**Screening crystals of space group Pm for a target minimum direct gap**

Candidates: 13 crystals of space group Pm. Target minimum direct gap 1.09 eV ± 0.10 eV. One calculation per candidate, HSE06@PBE, GPAW. Crystal structures were relaxed with rev-vdW-DF2 before these calculations. Table of candidates with mean atomic mass, known in advance:

```json
[
  {"candidate": "Ge3SnS4", "mean atomic mass (u)": 58},
  {"candidate": "Ge3SnAsS2Cl", "mean atomic mass (u)": 64},
  {"candidate": "WMo3Te5S3", "mean atomic mass (u)": 100},
  {"candidate": "MgSnO2", "mean atomic mass (u)": 44},
  {"candidate": "WMoO6", "mean atomic mass (u)": 47},
  {"candidate": "AlBN2", "mean atomic mass (u)": 16},
  {"candidate": "Ge7SnSe6S2", "mean atomic mass (u)": 73},
  {"candidate": "W2Mo2Te7Se", "mean atomic mass (u)": 128},
  {"candidate": "WMoBr4O4", "mean atomic mass (u)": 66},
  {"candidate": "MoTeS", "mean atomic mass (u)": 85},
  {"candidate": "GeSnPb2S4", "mean atomic mass (u)": 92},
  {"candidate": "SnPb7Se6S2", "mean atomic mass (u)": 132},
  {"candidate": "CdSnO2", "mean atomic mass (u)": 66}
]
```

The choice of candidates relies on earlier results for crystals of space group Pm, in which a higher mean atomic mass has mostly come with a smaller minimum direct gap. Began with MgSnO2, which gives 2.45 eV. Above target, so higher mean atomic mass next: MoTeS, mean atomic mass 85 u, gives 1.09 eV. That meets the target of 1.09 eV, so this crystal is the one looked for. Stopped after two runs.